**Tuning the minimum direct gap of Ba3In2O6 (I4/mmm) by varying the biaxial strain in the (001) plane**

We sought the biaxial strain in the (001) plane at which the minimum direct gap of Ba3In2O6 (I4/mmm) reaches 1.75 eV, within 0.01 eV. The minimum direct gap was calculated with PBEsol in VASP 6.6.1. Only -2.4, -1.6, -0.8 and 0 % are available as settings for the runs.

At 0 %, the result is 1.47 eV. The first run, at one end of the range of settings, gave a value below the target. All remaining settings lay on one side of it. We therefore ran -0.8 % next, which gave 1.56 eV.

A straight line through the last two runs points to about -2.49 %. The run at -2.4 %, the nearest setting, gives 1.75 eV. This lies within the tolerance, which ends the search after three runs.

We list the runs in the table below. They appear in the order in which they were made.

\begin{tabular}{lr}
\hline
strain (\%) & minimum direct gap (eV) \\
\hline
0 & 1.47 \\
-0.8 & 1.56 \\
-2.4 & 1.75 \\
\hline
\end{tabular}